At which strain along [100] under uniaxial stress does the transverse strain of Cu2HgGeS4 (I-42m) reach 0.84 %, within 0.08 %? I answer this with PBEsol calculations in Quantum ESPRESSO. Runs are available at -2, -1, +1 and +2 % and at no other setting.

Starting at -1 %, I obtain 0.41 %.

The value so far is too low. Since a crystal that is stretched in one direction usually shrinks across it, I know which side to search on, and I try -2 % next. It gives 0.82 %. This is close enough. The answer is -2 %, with 0.82 %.